For GaB2As3 (Imm2), the biaxial strain in the (001) plane is sought at which the volume per atom equals 16.632 Å³ to within 0.020 Å³. The volume per atom is calculated with PBE using VASP. The accessible settings are limited to -0.5, 0, +0.5 and +1 %, and the answer is therefore confined to these values.

The series began at 0 %, with a result of 16.761 Å³.

The present result is too high, and because stretching a crystal usually gives it more volume, the appropriate side of the range is clear. The next run, at −0.5 %, returned 16.645 Å³.

This result falls within the accepted tolerance around the target of 16.632 Å³. No further setting was tested.